**Tuning the strain normal to the plane of MoSiC2 (P3m1) by biaxial strain in the (0001) plane**

The aim is to determine at which biaxial strain in the (0001) plane the strain normal to the plane of MoSiC2 (P3m1) reaches -0.5 %, within 0.1 %. This is addressed with calculations at the r2SCAN level in VASP. Calculations are available only at -1.5, -0.75, +0.75 and +1.5 %.

The first run, at -0.75 %, gives 0.5 %.

So far the result is too high. It is known that a crystal that is stretched in a plane usually gets thinner across it. The search therefore moves to +1.5 %, and the result there is -0.9 %.

On a linear estimate from the last two points, the target would be met at about +0.86 %. A run at +0.75 %, the nearest setting available, gives -0.5 %.

The target of -0.5 % is thus reached at +0.75 %, where the calculation gives -0.5 %.

The runs described above are listed below in the order in which they were carried out.

| strain (%) | normal strain (%) |
|---|---|
| -0.75 | 0.5 |
| 1.5 | -0.9 |
| 0.75 | -0.5 |